We want an elastic constant C44 of 20.53 GPa for PdO (P4_2/mmc), within 0.60 GPa. The setting to change is the pressure. All runs are PBEsol calculations in Quantum ESPRESSO. We can only run the calculation at 0, 5, 10 and 15 GPa. No other settings are available.

We begin with 15 GPa and obtain 11.62 GPa.

The first setting lies at the end of the range. Its value is too low. So the search continues on the one side that is left, with 10 GPa. This gives 15.93 GPa.

A linear estimate puts the target at about 4.7 GPa. We choose the nearest setting, 5 GPa. The run gives 20.24 GPa.

The result lies within the tolerance of the target value. We stop.